Search over pressure for the Young's modulus of LiCl (rock salt)

At which pressure does LiCl (rock salt) reach a Young's modulus of 65.61 GPa, within 2.00 GPa? Runs with PBE in Quantum ESPRESSO 7.5 answer this. Runs are possible only at 0, 2.5, 5 and 7.5 GPa.

At 7.5 GPa the result is 89.11 GPa.

Run one sat at the edge of the available settings and came out too high. With one side left to search, 5 GPa is next. Result: 77.43 GPa.

Drawing a line through the last two results gives about 2.5 GPa. At 2.5 GPa the result is 64.75 GPa.

The target is met within tolerance after three runs. No further runs.